The target is a density of 9.379 g/cm³ for CoNi3 (Cu3Au type), with a tolerance of 0.009 g/cm³. We vary the biaxial strain in the (001) plane and compute each setting with PBEsol in the unnamed code. Runs are possible only at 0, +0.8, +1.6 and +2.4 %, and the search therefore stays within this set.

At +0.8 %, the first calculation yields 9.318 g/cm³. The current value is too low. Since stretching a crystal usually lowers its density, the search moves to 0 %, which gives 9.383 g/cm³. With this result inside the tolerance around the target of 9.379 g/cm³, the search concludes after two runs. An interpolation between the runs gives 9.379 g/cm³ at roughly +0.049 %.